Search over pressure for a set lattice parameter a of ZrCr3N4 (Cmmm)

The question is which pressure brings the lattice parameter a of ZrCr3N4 (Cmmm) to 5.92 Å, within 0.01 Å. Calculations with PBE in VASP answer it. The set of possible settings is limited to 0, 3, 6 and 9 GPa.

First setting: 0 GPa. Result: 6.00 Å.

So far the result is too high. Since pressure usually shortens the lattice parameters, the next setting is 6 GPa. It gave 5.94 Å.

A straight line through the last two runs reaches the target near 8.0 GPa. The nearest available setting is 9 GPa. It gives 5.92 Å.

This is close enough to 5.92 Å. The search is complete.